# Tuning the ionisation energy of SnAsSe3 (single layer) by strain along the line at right angles to a shortest lattice vector under uniaxial stress

My aim in this section is to find the strain along the line at right angles to a shortest lattice vector under uniaxial stress at which SnAsSe3 (single layer) attains an ionisation energy of 5.312 eV, to within 0.010 eV. The calculations were done with r2SCAN, using VASP 6.6.1. The crystal structures used here had previously been relaxed with PBEsol. Calculations are available only at the following settings: 0, +1.2, +2.4 and +4.8 %.

I started the search at 0 %, where the value comes out as 5.254 eV. I began at one end of the range of settings, and the result there was too low. All remaining candidates lie on the opposite side, so the second run uses +2.4 %. It gives 5.278 eV. A straight line through the last two runs reaches the target at about +5.8 %. The nearest available setting is +4.8 %, and there I obtain 5.339 eV. Since the results for +2.4 % and +4.8 % enclose the target of 5.312 eV and no setting lies between these two, the search cannot go further, although neither result is within the tolerance. A linear estimate puts the target at about +3.7 %. The best available setting is +4.8 %, with 5.339 eV.